The goal is a band gap of 3.360 eV, within 0.200 eV, among 9 crystals that contain strontium. We calculate candidates one by one with HISS in the unnamed plane-wave code.

Previous calculations supply the volume per atom for all candidates. We list them here.

```
candidate                  volume per atom (Å³)
Sr2NiCuP2 (P-6m2)                          20.2
Sr2NiCuSb2 (P-6m2)                         25.7
Sr2NiCuAs2 (P-6m2)                         21.9
SrCaGe2O6 (P4/mmm)                         10.5
SrGeO3 (cubic perovskite)                  10.7
Sr2SiO4 (I4/mmm)                           11.8
SrCuO2 (P4/mmm)                            13.0
BaSrPb2O6 (Imm2)                           14.7
SrCaGe2O6 (Pmma)                           10.5
```

Among crystals that contain strontium, a larger volume per atom mostly goes with a smaller band gap, according to earlier results. This guides which candidate we try.

1. Our first calculation, for BaSrPb2O6, yields 1.333 eV.
2. Too low, so we pick SrCaGe2O6 (P4/mmm), with a smaller volume per atom of 10.5 Å³, and get 3.752 eV.
3. From the last two points, a straight line gave about 11.2 Å³ for the volume per atom at the target. SrGeO3, with 10.7 Å³, was nearest among those left and gave 3.391 eV.

This crystal matches the target of 3.360 eV, and the search ends.